The aim is to find the pressure at which H9C14I (Pnma) has a lattice parameter b of 8.7071 Å, to within 0.0400 Å. The runs use rVV10 in VASP 6.6.1. The settings available for the runs are 0, 1.5, 3 and 6 GPa, and no others.

The search opens with a run at 0 GPa, which gives 9.4862 Å. So far the result is too high. We know that pressure usually shortens the lattice parameters, so the next run uses 1.5 GPa. It gives 9.1552 Å. From the last two runs, a linear estimate points to 3.5 GPa. Rounding to the nearest available setting, we run at 3 GPa and obtain 8.9642 Å. Following a straight line through the two latest results, the target should lie near 5.0 GPa. The run at 6 GPa, the nearest setting, gives 8.7060 Å. This is within the tolerance, so the search ends here.